# Finding a crystal with a set band gap among crystals that contain aluminium

The task was to find, among 11 crystals that contain aluminium, one whose band gap was 4.7 eV within 0.2 eV. Candidates were calculated one at a time with r2SCAN in Quantum ESPRESSO. All structures had first been relaxed with PBE. Each candidate's mean atomic mass, known beforehand, is listed here.

| candidate | mean atomic mass (u) |
|---|---|
| VZn2Al (P4/mmm) | 52.17 |
| Al2O3 (Pnnm) | 20.39 |
| NbAlO4 (P-4m2) | 30.65 |
| Sc5AlN6 (C2/m) | 27.98 |
| TaAlCoNi (P4mm) | 81.39 |
| Al3NiPt (P3m1) | 66.94 |
| NbAlRu2 (P4/mmm) | 80.51 |
| AlBPN (P3m1) | 20.69 |
| AlB2N3 (Cmc2_1) | 15.10 |
| Al2PN (P3m1) | 24.74 |
| LaAlO3 (R-3c) | 42.78 |

In earlier results for crystals that contain aluminium, the band gap was mostly smaller when the mean atomic mass was higher. The candidates were chosen with this in mind.

The band gap of VZn2Al, the first candidate, was 0.0 eV. The value fell short of the target, so we moved to a lower mean atomic mass and took Al2O3 (20.39 u), which gave 3.9 eV. To bring the value up, we picked AlB2N3, with a lower mean atomic mass of 15.10 u, and obtained 4.7 eV. That matched the target of 4.7 eV, so the search stopped after three runs.